The question here is at which biaxial strain in the (111) plane the minimum direct gap of BaF2 (fluorite) reaches 6.764 eV, within 0.007 eV. Calculations with LDA in FLEUR are used to answer it. All structures were first relaxed with PBEsol and then used as they were. Calculations are available only at the following settings: -3, -2, -1 and 0 %.

The first run, at 0 %, gives 6.629 eV. The opening run was placed at the edge of the range of settings. Its result fell short of the target, which leaves only the settings on one side to explore. Moving to -2 % gives 6.718 eV. Following a straight line through the previous two results leads to about -3.0 %, so the next run is at -3 %. It gives 6.763 eV. With that, the target is met within the tolerance, and the search ends.